# Choice of biaxial strain in the (001) plane for a target volume per atom of Sr2Ti2Sb2OF2 (I4/mmm)

The volume per atom of Sr2Ti2Sb2OF2 (I4/mmm) should reach 20.25 Å³, within 0.01 Å³. The biaxial strain in the (001) plane needed for this is found by PBE calculations in VASP. Results can be obtained for 0, +0.5, +1 and +1.5 %, but not for intermediate or other settings.

The first run, at +0.5 %, gives 20.17 Å³.

The value so far is too low. Since stretching a crystal usually gives it more volume, the next setting is +1.5 %, which gives 20.34 Å³.

The last two runs, joined by a straight line, point to about +0.97 %. The nearest setting, +1 %, gives 20.25 Å³.

With the target of 20.25 Å³ met within tolerance, no further run is needed. The search took three runs.